This part concerns C (diamond). Using r2SCAN calculations in VASP 6.6.1, I search for the strain along [110] under uniaxial stress at which its phonon-limited hole mobility at 300 K along the stress is 18462 cm²/(V s), give or take 800 cm²/(V s). For the mobility, the bands were fitted to HSE06 in VASP, and the electron–phonon couplings come from a GGA in Quantum ESPRESSO. Runs are possible only at -2.4, -1.6, -0.8 and 0 %, so the answer has to come from these settings.

At 0 % I get 2738 cm²/(V s).

First run: extreme setting, value too low. Remaining settings lie on one side. Run at −1.6 % gives 11326 cm²/(V s).

Drawing a straight line through the last two results, I estimate the target at roughly −2.93 %. I ran the closest available setting, −2.4 %, and got 18251 cm²/(V s).

This is within the tolerance, so I stopped the search after three runs.